Goal: find which of 11 crystals of three elements has an effective hole mass of 2.8 mₑ, within 0.1 mₑ. We calculate the effective hole mass one candidate at a time with PBE in SIESTA.

The table lists the band gap of every candidate, taken from earlier calculations.

| candidate | band gap (eV) |
|---|---|
| La4Te3N2 (Pnnm) | 0.64 |
| Ga3SbP2 (I-4m2) | 0.33 |
| YPO4 (I4_1/amd) | 5.73 |
| Na2MnCl4 (Pbam) | 2.23 |
| SiGe3O8 (C2/m) | 1.44 |
| AlGa7As8 (Cm) | 0.38 |
| YAlN2 (Ima2) | 1.50 |
| SnSiO4 (P-3m1) | 1.42 |
| ZrMoO5 (Pmn2_1) | 0.86 |
| Zn5Te3Se2 (R3m) | 0.70 |
| Zn3HgTe4 (P3m1) | 0.63 |

The choice follows a trend from earlier results: in crystals of three elements, the band gap and effective hole mass mostly rise together, so a larger band gap points to a larger effective hole mass. We begin the search at La4Te3N2, which yields 0.7 mₑ. The result lies below the target. Next is Na2MnCl4, whose band gap is larger (2.23 eV), and it yields 2.7 mₑ. Na2MnCl4 meets the target with 2.7 mₑ. The search ends after two runs.